At what thickness of a film with (110) faces is the surface energy of MgSiN2 (I-42d) equal to 2.752 J/m², within 0.002 J/m²? MACE-MPA-0+D3(BJ) calculations in MACE give the answer. The search is limited to 4.9, 6.5, 8.1 and 9.8 Å, as runs at other settings are not possible.

First run: 6.5 Å, result 2.699 J/m². This falls short of the target. To find the direction, a second run is made at 8.1 Å. The result is 2.745 J/m². The direction holds, so the next run continues to 9.8 Å. It gives 2.751 J/m². This meets the target of 2.752 J/m² within the tolerance, and the search ends after three runs.

All runs described above are collected here in the order of execution.

```
thickness (Å)  surface energy (J/m²)
6.5                            2.699
8.1                            2.745
9.8                            2.751
```